We sought which of 9 films that contain scandium has a band gap of 1.742 eV, within 0.100 eV, calculating the band gap one candidate at a time with r2SCAN+rVV10 in the unnamed plane-wave code. For each candidate, the table below gives the mean nearest-neighbour distance obtained in earlier calculations.

```
candidate	crystal structure	film	mean nearest-neighbour distance (Å)
Sc2GeTe3Se(010)	Imm2	14.5 Å	2.7118
ScIn2Cu3O6(010)	C2/m	9.8 Å	1.8878
MgSc(110)	CsCl type	10.1 Å	3.0972
YSc2In2N5(010)	Imm2	4.6 Å	2.2416
ScN(110)	zinc blende	8.6 Å	2.0508
MgSc2N(10-10)	P6_3/mmc	13.9 Å	2.4139
ScAlN2(010)	Pna2_1	13.7 Å	1.9064
YScIn2N4(11-20)	–	7 Å, Y at the surface	2.1046
Ba3Sc2O6(101)	I4/mmm	8.1 Å	2.1858
```

Among films that contain scandium, a larger mean nearest-neighbour distance has mostly gone with a smaller band gap in earlier results, and the choice of candidates is guided by this. We began with YScIn2N4(11-20), whose band gap comes out as 1.464 eV. The value lies below the target, and the next candidate, ScN(110), has a smaller mean nearest-neighbour distance of 2.0508 Å. It yields 1.699 eV. The search therefore ends with this crystal, which is the one that was sought.